## Lattice parameter a of YScSi2O7 (C2) as a function of share of O replaced by N

At which share of O replaced by N does YScSi2O7 (C2) reach a lattice parameter a of 6.762 Å, within 0.003 Å? Runs with SevenNet-0 in SevenNet answer this. Runs are possible only at 0, 4.76, 7.14 and 14.29 %.

At 4.76 % the result is 6.748 Å. Result too low, direction unknown. At 0 %: 6.764 Å. This is within tolerance of the target, so the search ends.